### Tuning the mean nearest-neighbour distance of ZrC (rock salt) by share of Zr replaced by Ti

Question: at which share of Zr replaced by Ti does the mean nearest-neighbour distance of ZrC (rock salt) reach 2.218 Å, within 0.009 Å? Calculations with PBE in ABINIT are used to answer it. Only the following settings can be checked: 0, 25, 50, 75 and 100 %.

Run 1 was made at 50 % and gave 2.266 Å. Too high. With only one point the direction is unclear, so 0 % was tried next, giving 2.355 Å. A straight line through the last two runs reaches the target at about 77 %. The nearest available setting is 75 %, which gives 2.223 Å. The result meets the target (2.218 Å) within tolerance. Search complete.